For BeO (wurtzite), the pressure was sought at which the band gap equals 8.31 eV, within 0.04 eV. The answer was obtained from WC calculations in GPAW. Structural relaxation had been carried out beforehand with PBEsol. The answer has to be looked for among 0, 5, 10 and 20 GPa, since runs are possible at these settings only.

The search was started at 0 GPa, where 7.46 eV was obtained. Since the first run already used an extreme setting and its value came out too low, the search could only continue in one direction. The next run was made at 5 GPa, which gave 7.70 eV. A straight line through the last two runs reaches the target at about 17.7 GPa. The nearest available setting, 20 GPa, was run next and gave 8.33 eV. The tolerance is met by this value, so the search was concluded.